Task: find the strain along [0001] under uniaxial stress at which the uniaxial stress of BaAgAs (P6_3/mmc) reaches -0.861 GPa, within 0.080 GPa. Each run calculates the uniaxial stress with PBE in GPAW. Calculations can be run at -1.5, -0.75, +0.75 and +1.5 % and at no other settings.

Starting at +0.75 %, the result is 0.416 GPa.

So far the value is too high. Given that more stretching needs more tensile stress, -1.5 % is run next and produces -0.831 GPa. The target is met at -1.5 %, with -0.831 GPa.